# Selecting a crystal by longitudinal speed of sound from a set of crystals that contain antimony

In this exercise we search among 14 crystals that contain antimony for one whose longitudinal speed of sound is 4.4 km/s within 0.1 km/s. Each candidate is calculated in turn with rev-vdW-DF2 in CP2K 2026.2. From earlier calculations we have the mean nearest-neighbour distance for each candidate. These values are shown below.

```
candidate              mean nearest-neighbour distance (Å)
RuSb2 (Pnnm)                                          2.67
RuSbAs (Pmn2_1)                                       2.54
BaLiSb (P-6m2)                                        3.08
Al2In2SbP3 (Amm2)                                     2.49
K2Sn2SbP (P3m1)                                       3.01
ScNiSb (half-Heusler)                                 2.65
GaSb (zinc blende)                                    2.70
ScPtSb (half-Heusler)                                 2.77
BaMg2Sb2 (P-3m1)                                      3.05
Al3SbAs2 (Imm2)                                       2.51
AlSb (zinc blende)                                    2.70
K2Pb2SbP (P3m1)                                       3.06
BSb (zinc blende)                                     2.29
InBSbN (P3m1)                                         1.91
```

Earlier results for crystals that contain antimony show that mean nearest-neighbour distance and longitudinal speed of sound mostly move in opposite directions, so that a larger mean nearest-neighbour distance tends to go with a smaller value of longitudinal speed of sound. We use this to guide the choice among the candidates. The first candidate is AlSb, and its longitudinal speed of sound comes out as 4.6 km/s. Since the result is too high, we choose ScPtSb, whose mean nearest-neighbour distance of 2.77 Å is larger. The calculation gives 4.5 km/s. With this result the search ends, since the crystal matches the target of 4.4 km/s.